# AgSbSe2 (P4/mmm): reaching a target volume per atom by varying the strain along [110] under uniaxial stress

For AgSbSe2 (P4/mmm), the strain along [110] under uniaxial stress is changed until the volume per atom comes to 23.61 Å³, within 0.02 Å³. Method: r2SCAN. Program: VASP 6.6.1. Runs are available only at -0.75, 0, +0.75 and +1.5 %.

At 0 %, the first run gives 23.51 Å³.

The value so far is too low. Since stretching a crystal usually gives it more volume, the next setting is +1.5 %. It gives 23.71 Å³.

By a straight line through the last two results, the target lies near +0.75 %. So the next run is at +0.75 %. It gives 23.61 Å³.

That is close enough to 23.61 Å³. Search done after three runs.